For ZrHf3O8 (Amm2) we are looking for the biaxial strain in the (010) plane that gives a volume per atom of 11.124 Å³, with a tolerance of 0.020 Å³. The calculations use PET-OMAD-S in UPET. Keep in mind that runs are possible only at -1.5, -0.75, 0, +0.75 and +1.5 %, and at no other setting.

At +0.75 %, our first calculation comes out at 11.025 Å³. The value so far is too low. We know that stretching a crystal usually gives it more volume, so the next setting should be on the side this points to. That is +1.5 %, and it gives 11.128 Å³. That is within the tolerance of the target, so the search ends here. Interpolating between the runs, the value of exactly 11.124 Å³ would sit at about +1.471 %.